This search concerns Zn5Cd3Se3S5 (Cm). We want the share of Zn replaced by Mg at which its lattice parameter b is 4.1469 Å, within 0.0080 Å. All runs use PET-MAD-S 1.6 in UPET 0.3.1. You can run the calculation at 0, 20, 60, 80 and 100 %, but at no other setting.

The first run is at 0 %. It gives 3.9791 Å. The result of the first run, at an end setting, is too low. This leaves settings on one side only. So 60 % is the next choice. It gives 4.0819 Å. A linear estimate from the last two runs gives about 98 %. The nearest setting available is 100 %. There we get 4.1437 Å. The result is within the tolerance. The search is done.

The next table shows every run described above, in order.

```
share replaced (%),b (Å)
0,3.9791
60,4.0819
100,4.1437
```